A band gap of 2.7 eV, within 0.1 eV, is sought among 11 crystals that contain sulfur. The band gap of each candidate is obtained separately from an LDA calculation in GPAW 26.7.0.

Earlier calculations give the formation energy of each candidate, as listed in the table below.

| candidate | formation energy (eV/atom) |
|---|---|
| ZrSeS (P3m1) | −1.535 |
| Hg8Te2Se3S3 (P3m1) | −0.204 |
| NaNbSeS (P-6m2) | −1.259 |
| NbWS4 (P-6m2) | −1.135 |
| BeSO4 (I-4) | −2.173 |
| WTeS (P6_3mc) | −0.529 |
| MgSnSeS (R3m) | −0.893 |
| Sr2ZrSnS2O4 (I4/m) | −2.484 |
| Na2Bi2Se3S (Imm2) | −0.724 |
| CsLaS2 (R-3m) | −2.010 |
| Ga4Se3S (Cm) | −0.590 |

For crystals that contain sulfur, earlier calculations indicate that where the formation energy is higher, the band gap is mostly smaller. This trend steers the search. The first candidate is ZrSeS, with a calculated band gap of 0.3 eV. That is too low, so a crystal with a lower formation energy is chosen next: Sr2ZrSnS2O4, whose formation energy is −2.484 eV/atom. It gives 2.7 eV. The result lies within the allowed deviation from the target, and this crystal ends the search.